Finding the pressure that gives InPd2Ge (C222) its target change in volume per atom

For InPd2Ge (C222), we are looking for the pressure that gives a change in volume per atom of -4.17 % within 0.30 %. Each run is an r2SCAN calculation in VASP 6.6.1. We can carry out the calculations at 2.5, 5, 7.5 and 10 GPa, and at no other settings.

We started at 10 GPa and got -7.43 %. A value that is too low from the very end of the range narrows things down to one side. Our next run therefore used 5 GPa, and it returned -4.19 %. This meets the target of -4.17 % within the tolerance, and the search is finished.